Selecting among crystals that contain carbon by their maximum zone-centre phonon frequency without LO shift

Which of 8 crystals that contain carbon has a maximum zone-centre phonon frequency without LO shift of 789.6 cm⁻¹, within 10.0 cm⁻¹? The maximum zone-centre phonon frequency without LO shift was calculated for one candidate at a time with non-SCC DFTB in DFTB+. For every candidate, the mean atomic mass is known beforehand and given below.

```
candidate,structure,mean atomic mass (u)
SiC2,P3m1,17.37
SiC2,P-3m1,17.37
SiC,wurtzite,20.05
SiC,P3m1,20.05
SiC,R3m,20.05
SiC,Amm2,20.05
SiC,P6_3mc,20.05
SiC,zinc blende,20.05
```

Earlier results for crystals that contain carbon show that those with a higher mean atomic mass mostly have a lower maximum zone-centre phonon frequency without LO shift. This tendency guides the choice of the next candidate.

The value obtained for SiC2 (P-3m1), the starting candidate, is 1164.2 cm⁻¹. To lower the result, a candidate with a higher mean atomic mass is needed. SiC (wurtzite), at 20.05 u, gives 784.5 cm⁻¹. This is the crystal that was looked for, and the search concludes after two runs.